# Selection from films that contain thorium on the basis of surface energy

We require a crystal, from 11 films that contain thorium, whose surface energy is 0.63 J/m² (tolerance 0.04 J/m²). Each candidate is calculated in turn with VASP at the r2SCAN level.

For each candidate, the mean nearest-neighbour distance from previous calculations is tabulated below.

```
candidate,crystal structure,film,mean nearest-neighbour distance (Å)
Th3Y(111),Cu3Au type,5.7 Å,3.407
ThAl2(11-20),P6/mmm,8.8 Å,2.799
ThB12(001),Fm-3m,3.8 Å,1.725
ThSb(001),rock salt,15.7 Å,3.138
ThTl3(111),Cu3Au type,5.5 Å,3.119
ThS(110),rock salt,6.0 Å,2.801
ThSO(100),P4/nmm,7.9 Å,2.484
ThSb2(100),P4/nmm,6.5 Å,3.126
ThN(001),rock salt,12.8 Å,2.508
ThSeO(100),P4/nmm,4.0 Å,2.536
Th3Na(111),Cu3Au type,5.7 Å,3.366
```

The selection draws on earlier results for films that contain thorium, in which a larger mean nearest-neighbour distance has mostly been accompanied by a lower surface energy.

First candidate: ThN(001), giving a surface energy of 1.30 J/m². Since the value is too high, the search moves to a larger mean nearest-neighbour distance and takes ThS(110) (2.801 Å), which yields 1.28 J/m². Being too high, this points towards a larger mean nearest-neighbour distance. The candidate ThSb(001), with a mean nearest-neighbour distance of 3.138 Å, gives 0.65 J/m². The result lies within tolerance of the target of 0.63 J/m², so the search closes with this crystal.